This entry tracks a search for the biaxial strain in the (001) plane that brings the volume per atom of AlIn3P4 (P-43m) to 24.725 Å³, within 0.050 Å³, using r2SCAN calculations in the unnamed code. Calculations are available only at the following settings: -2.4, -1.2, 0, +1.2 and +2.4 %.

Starting from +2.4 %, the first result is 24.821 Å³.
The value so far is too high. Since stretching a crystal usually gives it more volume, the next setting to try is +1.2 %, which gives 24.574 Å³.
Neither +1.2 % nor +2.4 % gives a result within the tolerance, although these two neighbours enclose the target of 24.725 Å³. A straight line between their results reaches the target near +1.9 %. The best available setting is +2.4 %, which gives 24.821 Å³.